Finding the pressure that gives In2TeS (Ima2) a chosen volume per atom

We asked at which pressure the volume per atom of In2TeS (Ima2) reaches 27.524 Å³, to within 0.200 Å³, and answered this with PBE calculations in CP2K. Only the settings 0, 1, 2, 3 and 4 GPa are accessible in these calculations.

A first run at 0 GPa gives 30.683 Å³. At this point the value is too high. It is known that pressure lowers the volume per atom. Following this, we chose 1 GPa, which gives 29.396 Å³. A straight line through the last two runs reaches the target at about 2.5 GPa. The nearest available setting is 2 GPa, which gives 28.347 Å³. Fitting a straight line to the last two points gives an estimate of about 2.8 GPa. The next run is at the nearest available setting, 3 GPa, and gives 27.462 Å³. That result lies within the tolerance, so the search stops after four runs.